Among 10 crystals of three elements I want to find one with an effective hole mass of 2.018 mₑ, within 0.080 mₑ. The effective hole mass is computed with PBEsol in PySCF for one candidate after another. Before these calculations, the structures had been relaxed with another method, namely r2SCAN. The table below lists the band gap of every candidate, taken from earlier calculations.

| candidate | band gap (eV) |
|---|---|
| TaRuBi (half-Heusler) | 0.5 |
| TaIrGe (half-Heusler) | 0.9 |
| CsAuBr3 (I4/mmm) | 0.6 |
| CsGeCl3 (cubic perovskite) | 0.7 |
| CsAu3Te2 (P-3m1) | 2.0 |
| CsZnP (P-6m2) | 0.6 |
| Si2SnC3 (P6_3mc) | 1.1 |
| K3MoI6 (Fm-3m) | 1.2 |
| K3MoBr6 (Fm-3m) | 1.4 |
| CsZnSb (P-6m2) | 0.3 |

I rely on a pattern seen earlier for crystals of three elements: those with a larger band gap mostly show a larger effective hole mass.

Starting with K3MoBr6, I get 2.189 mₑ. That is too high, so I turn to a crystal with a smaller band gap: K3MoI6, at 1.2 eV. It gives 1.987 mₑ. That is within the tolerance, so this is the crystal I was looking for.